Suppose we need the volume per atom of Cu5AuSn6 (P-3m1) to be 19.22 Å³, within 0.06 Å³. Calculations with PBEsol in VASP tell us which biaxial strain in the (10-10) plane achieves this. Calculations are available only at the following settings: -3, -1.5, 0, +1.5 and +3 %.

The search opens with a run at 0 %, which gives 18.98 Å³. With the result too low, we can rely on a simple physical fact: stretching a crystal usually gives it more volume. The setting that this suggests next is +1.5 %, and it gives 19.25 Å³. This is within the tolerance, so +1.5 %, with 19.25 Å³, answers the question after two runs.